Among 9 crystals that contain niobium, one with a volume per atom of 14.671 Å³ is sought. The tolerance is 0.300 Å³. Calculations run one by one with Quantum ESPRESSO and PBEsol. The candidates and their known mean atomic masses are listed below.

| candidate | structure | mean atomic mass (u) |
|---|---|---|
| Zr3Nb2N5 | R-3m | 53.0 |
| Li2NbVO6 | R3 | 25.4 |
| KCaNbPbO6 | F-43m | 47.5 |
| Nb3In | Fm-3m | 98.4 |
| NbCo10Mo | R-3 | 64.8 |
| Ti3TaNbRu5 | Pm | 92.3 |
| TaNb | P2_1/m | 136.9 |
| KNbO3 | C2/m | 36.0 |
| TaNb3PN3 | Pm | 66.6 |

Earlier results for crystals that contain niobium show a trend. Those with a higher mean atomic mass mostly have a larger volume per atom. This guides the choice of candidate. The calculation for Nb3In comes first. Its volume per atom is 18.235 Å³. The value is too high. The search moves to a lower mean atomic mass. For Zr3Nb2N5, with 53.0 u, the result is 11.235 Å³. The linear estimate from the last two results is a mean atomic mass of roughly 75.3 u. TaNb3PN3, with 66.6 u, is the closest of those left, and its result is 11.869 Å³. This is below the target. The next candidate should have a higher mean atomic mass. The choice is Ti3TaNbRu5 (92.3 u), which gives 14.649 Å³. This crystal is the one that was looked for.